The question addressed was which of 12 crystals of space group Fm-3m attains a maximum zone-centre phonon frequency without LO shift of 767 cm⁻¹, within 30 cm⁻¹. The maximum zone-centre phonon frequency without LO shift was calculated successively for single candidates, using PBEsol with GPAW. For each candidate, the bulk modulus was determined in earlier calculations. These values are listed in the following table.

| candidate | bulk modulus (GPa) |
|---|---|
| SrTi2PbO6 | 188.62 |
| Cs2SnBr6 | 11.12 |
| TaNb3 | 188.33 |
| Cs2TeCl6 | 11.48 |
| Sr2SnPbO6 | 138.40 |
| Cs2SnF6 | 14.55 |
| Cs2InAgBr6 | 28.84 |
| Cs2SnI6 | 11.53 |
| K2NaAlF6 | 50.28 |
| Ba2TaAlO6 | 175.27 |
| Ba2TiNbO6 | 180.17 |
| KYSn2O6 | 168.20 |

For crystals of space group Fm-3m, it was found earlier that the maximum zone-centre phonon frequency without LO shift is mostly higher where the bulk modulus is higher. This trend is used in selecting candidates.

A first calculation for Cs2TeCl6 gave 280 cm⁻¹. The value falls short of the target. Accordingly, Sr2SnPbO6, whose bulk modulus is higher at 138.40 GPa, was calculated next and yielded 771 cm⁻¹. This crystal meets the tolerance and is recorded as the result of the search, which required two runs.